This search looks for the biaxial strain in the (0001) plane that brings the mean nearest-neighbour distance of NbMoTeSe3 (P3m1) to 2.600 Å within 0.001 Å. All runs use LDA in SIESTA 5.4.2. Runs are possible at -1.6, -0.8, 0, +0.8 and +1.6 % only, so the answer has to be one of these settings.

Starting at 0 %, the calculation gives 2.595 Å. The value so far is too low. Since stretching a crystal usually moves its atoms apart, the next setting is +0.8 %, which gives 2.600 Å. Here the target of 2.600 Å is met within the tolerance, after two runs in total.